# A screen of films with (110) faces by electron affinity

Which of 9 films with (110) faces has an electron affinity of 2.13 eV, within 0.09 eV? This is answered by calculating the electron affinity of one candidate at a time, with PBEsol in VASP 6.6.1.

For each candidate, the band gap is already known from previous calculations. These values are listed below.

| candidate | crystal structure | film | band gap (eV) |
|---|---|---|---|
| Sc2GaInN4(110) | P4/mmm | 9.0 Å | 0.259 |
| LaTaN2O(110) | Fmmm | 5.6 Å | 1.984 |
| MgGeAs2(110) | I-42d | 4.2 Å | 1.086 |
| Ba2MgSO6(110) | Fm-3m | 11.0 Å | 1.248 |
| LiI(110) | – | 10 Å, Li at the surface | 3.579 |
| ScAl2InN4(110) | Imma | 8.7 Å | 1.435 |
| K2HgO2(110) | I4/mmm | 8.3 Å | 2.245 |
| BPC2(110) | P222_1 | 5.7 Å | 0.202 |
| CdTe(110) | zinc blende | 9.3 Å | 1.427 |

Within films with (110) faces, previous results show an opposite trend between the two properties: as the band gap increases, the electron affinity mostly decreases. The next candidate is chosen with this in mind.

1. The first candidate is MgGeAs2(110), and its electron affinity comes out as 4.32 eV.
2. That is above the target. The next candidate therefore has a larger band gap: LiI(110), at 3.579 eV, which gives 2.10 eV.

The search stops here, since this crystal is the one that was looked for.